Target electron affinity in films that contain oxygen: a candidate search

For 11 films that contain oxygen, the aim is to find one with an electron affinity of 4.07 eV (tolerance 0.10 eV). The electron affinity was obtained one candidate at a time, using HSE06@PBE in GPAW. Geometries were taken from a previous relaxation with r2SCAN. From earlier calculations, band gap is available for every candidate and is given in the table below.

| candidate | crystal structure | film | band gap (eV) |
|---|---|---|---|
| NaCNO(11-20) | R3m | 8.6 Å | 5.846 |
| BeO(001) | P4_2/mnm | 8.1 Å | 7.073 |
| KClO3(11-20) | R3m | 8.6 Å | 6.728 |
| ZrSiO4(110) | I4_1/amd | 7.0 Å | 6.192 |
| MgSiO3(001) | C2/c | 9.8 Å | 4.971 |
| Al4GeO8(001) | C2/m | 22.8 Å | 3.992 |
| SiO2(010) | Cc | 13.1 Å | 3.690 |
| BaWO4(110) | I4_1/amd | 11.3 Å | 6.024 |
| HfO2(010) | P2_1/c | 10.3 Å | 3.322 |
| Ga2O3(0001) | R-3c | 11.2 Å | 4.484 |
| CdHClO(11-20) | P6_3mc | 7.3 Å | 4.608 |

Among films that contain oxygen, electron affinity mostly falls as band gap rises according to earlier results. This trend was used to pick the next candidate.

For BeO(001), taken as the first candidate, 1.25 eV is obtained. This is too low, so a crystal with a smaller band gap is taken next: Al4GeO8(001), with a band gap of 3.992 eV. It gives 3.90 eV. The linear estimate based on the last two points gives a band gap of about 3.794 eV. Among the candidates not yet calculated, SiO2(010) is closest at 3.690 eV. It gives 4.02 eV. The result lies within tolerance, so this is the crystal being searched for.